Lattice parameter a of MgSnO2 (P4mm) as a function of pressure

Calculations with r2SCAN+D3(BJ) in GPAW are used to identify the pressure that brings the lattice parameter a of MgSnO2 (P4mm) to 3.736 Å, within 0.004 Å. Only the settings 0, 2, 4, 6 and 8 GPa are accessible to calculation.

An initial calculation at 4 GPa yields 3.762 Å. The result so far is too high. The relation that pressure usually shortens the lattice parameters determines the side on which the search continues, and the calculation at 8 GPa yields 3.734 Å. This agrees with the target within the tolerance, so no further calculation is required. An interpolation between the runs indicates that exactly 3.736 Å corresponds to about 7.71 GPa.